For Ga2Cu2Se3S (C2), we look for the pressure at which the density comes to 5.623 g/cm³, allowing 0.010 g/cm³ either way. We use r2SCAN+rVV10 in the unnamed code for each calculation. Only the settings 0, 1, 2, 3 and 4 GPa can be used for the runs, so we have to pick from this list.

We start at 0 GPa and get 5.373 g/cm³. The value so far is too low. Since pressure raises the density, the next run uses 1 GPa, and it gives 5.442 g/cm³.

The linear estimate from the last two runs is about 3.6 GPa. The closest setting we can use is 4 GPa, which gives 5.629 g/cm³. We have hit the target of 5.623 g/cm³ closely enough, so no more runs are needed. In total the search took three runs.